Our aim was to tune the share of Sb replaced by As until the mean nearest-neighbour distance of InSb (zinc blende) came within 0.01 Å of 2.69 Å. All runs were done in CP2K 2026.2 with PBE+D3(BJ). Our choice was restricted to the settings we could actually run, which were 0, 25, 50, 75 and 100 %.

The first run, at 25 %, gives 2.75 Å. This is too high, and one run cannot tell us which way to go, so we tried 0 % next. It gives 2.84 Å. The linear estimate from the last two runs is about 42 %. We used 50 %, the nearest available setting, which gives 2.72 Å. The last step went the right way but not far enough, so we went on to 75 %. It gives 2.69 Å. That is within the tolerance, so the search stops here.